### Crystals that contain yttrium with a chosen volume per atom

Question: which of 8 crystals that contain yttrium has a volume per atom of 12.3 Å³, within 0.3 Å³? The volume per atom is calculated with PBEsol in VASP, one candidate at a time. The table gives the mean atomic mass, known for all candidates.

| candidate | structure | mean atomic mass (u) |
|---|---|---|
| NdYTa2O8 | P2 | 60.25 |
| Y4PS3 | Pm-3m | 60.35 |
| KYO2 | R-3m | 40.00 |
| Ba2YBiO6 | P4/mmm | 66.85 |
| LaYSc2O6 | Fm-3m | 41.37 |
| Y2Sc3N5 | C2/m | 38.27 |
| Y2AlGa3In2O12 | R3 | 41.78 |
| Lu3YMg2 | C2 | 110.40 |

Earlier data on crystals that contain yttrium help here. Those with a higher mean atomic mass tend to have a larger volume per atom. So the mean atomic mass points to the next candidate.

First candidate: Ba2YBiO6, giving 15.8 Å³.

The result is above the target. So the next pick is Y2AlGa3In2O12, with a lower mean atomic mass of 41.78 u. It gives 11.4 Å³.

Too low. Next comes a crystal with a higher mean atomic mass, NdYTa2O8 (60.25 u). Result: 12.5 Å³.

This crystal matches the target 12.3 Å³. The search stops after three runs.